**The band gap of crystals that contain indium: a targeted search**

Which of 9 crystals that contain indium has a band gap of 0.6 eV, within 0.1 eV? The band gap was calculated for one candidate at a time with r2SCAN in the unnamed code. The table below gives, for each candidate, the volume per atom obtained in earlier calculations.

| candidate | volume per atom (Å³) |
|---|---|
| Ga3InP4 (Amm2) | 21.6 |
| InSe (rock salt) | 25.1 |
| In2Sb (P6_3/mmc) | 27.3 |
| InP3 (R-3m) | 20.4 |
| CuInS2 (chalcopyrite) | 21.2 |
| Al2InN3 (P3m1) | 12.1 |
| Ga3InAs4 (I-42m) | 24.1 |
| GaIn3P4 (Pmm2) | 24.3 |
| InSb (rock salt) | 28.2 |

Earlier results for crystals that contain indium show that those with a larger volume per atom mostly have a smaller band gap. This tendency guides the choice of the next candidate.

A first calculation on Ga3InP4 yields 1.5 eV.

To lower the result, a candidate with a larger volume per atom is needed. InSb, at 28.2 Å³, gives 0.0 eV.

Linear estimate from the last two results: a volume per atom of about 25.6 Å³. The closest remaining candidate is InSe, at 25.1 Å³. It gives 0.0 eV.

To raise the result, a candidate with a smaller volume per atom is needed. Ga3InAs4, at 24.1 Å³, gives 0.6 eV.

This is the crystal that was looked for, and the search concludes after four runs.